Finding the strain along [110] under uniaxial stress that gives BaO2 (I4/mmm) a chosen effective hole mass

At what strain along [110] under uniaxial stress does the effective hole mass of BaO2 (I4/mmm) reach 2.935 mₑ, within 0.020 mₑ? We answer this with calculations using PBE in SIESTA. Only the following settings are available for runs: -1.5, 0, +1.5 and +3 %.

The first run, at 0 %, gives 3.047 mₑ.
The value is above the target. With only one run we do not yet know the direction, so we try +3 % and obtain 2.879 mₑ.
The linear estimate from the last two runs is about +2.0 %. The nearest setting we can use is +1.5 %, and it yields 2.981 mₑ.
Between +1.5 % and +3 %, which are adjacent settings, the result crosses the target of 2.935 mₑ. Neither of them is within the tolerance, however. Of the two, +1.5 % comes closest with 2.981 mₑ. Drawing a straight line between the two results, we would expect the target at about +2.2 %.